Runs with LDA in VASP 6.6.1 determine at which biaxial strain in the (0001) plane the band gap of MgZnO2 (R-3m) equals 2.729 eV, within 0.020 eV. For this question, the workflow performs runs at 0, +1.5, +3 and +4.5 % and at no intermediate setting.

The search begins at 0 %, with a result of 2.842 eV.

An extreme setting gives the first value, and that value is too high. The search therefore continues on the one remaining side with +3 %, which returns 2.576 eV.

A linear estimate from the last two runs puts the target near +1.3 %. We run at +1.5 %, the closest available setting, and obtain 2.731 eV.

That is within the tolerance, which ends the search after three runs.